### Setting biaxial strain in the (0001) plane to reach a given band gap in GeC (P3m1)

GeC (P3m1): vary biaxial strain in the (0001) plane until the band gap is 2.127 eV (tolerance 0.010 eV). Calculated with r2SCAN using the unnamed plane-wave code. Runs are available only at -4.5, -3, -1.5 and 0 %.

The first calculation, at -4.5 %, gives 1.849 eV. Result of the first run is below the target. That run already sat at the limit of the range, so the search can only move one way. -3 % gives 1.999 eV. Estimate by straight line: -1.7 %. Next run at -1.5 %: 2.099 eV. Still short of the target. Further on at 0 % gives 2.151 eV. Neither -1.5 % nor 0 % gives a value within tolerance, although the target of 2.127 eV lies between the two results and no setting exists between them. 0 % is nearer, at 2.151 eV. Interpolated setting for the target: about -0.7 %.